Which number of layers gives PbO (P4/nmm) a band gap of 2.944 eV, within 0.060 eV? Runs with HSE06@PBE in GPAW settle it. The crystal structures were relaxed beforehand with rVV10. The available settings are 1, 2, 3 and 4 layers, and no others can be run.

A run at 1 layer yields 3.551 eV. Starting at the extreme setting left a value that is too high. Every remaining setting lies on one side. The next run uses 3 layers and gives 2.444 eV. The results at 1 layer and 3 layers bracket the target. At 2 layers, between the two, the result is 2.934 eV. This meets the target of 2.944 eV within the tolerance, and the search ends after three runs.